### Screening of crystals of space group Imm2 that contain nitrogen for effective hole mass

Among 10 crystals of space group Imm2 that contain nitrogen, a crystal is sought whose effective hole mass equals 0.244 mₑ, within 0.060 mₑ. Each candidate is calculated in turn with r2SCAN in GPAW 26.7.0. Each candidate's minimum direct gap, from earlier calculations, appears in the table below.

| candidate | minimum direct gap (eV) |
|---|---|
| SrSi6N8 | 4.130 |
| AlGaInN3 | 1.601 |
| YScAlN3 | 1.557 |
| B3As2N | 0.919 |
| BaSi6N8 | 4.194 |
| YAl3InN5 | 1.992 |
| Hf3Si3N8 | 2.571 |
| YSc2AlInN5 | 1.378 |
| SrGe6N8 | 3.708 |
| SrSn6N8 | 2.065 |

For crystals of space group Imm2 that contain nitrogen, earlier results indicate that the effective hole mass is mostly larger where the minimum direct gap is larger. This trend guides the choice.

For the first candidate, SrGe6N8, the effective hole mass comes out as 1.340 mₑ.

The value is above the target. Moving to a smaller minimum direct gap, the search turns to YAl3InN5 (1.992 eV), which gives 0.495 mₑ.

A linear estimate puts the target at a minimum direct gap of about 1.482 eV. Of the remaining crystals, YScAlN3 is nearest, at 1.557 eV, and it yields 0.403 mₑ.

A smaller minimum direct gap is needed after this high result, and YSc2AlInN5, at 1.378 eV, is calculated next, giving 0.463 mₑ.

For YSc2AlInN5, the result departs from the target instead of approaching it, so the minimum direct gap alone does not decide the outcome. The search goes on. Since the result exceeds the target, the next candidate is B3As2N, with a smaller minimum direct gap of 0.919 eV. Its result is 0.237 mₑ.

With this value inside the tolerance, the search is complete after five runs.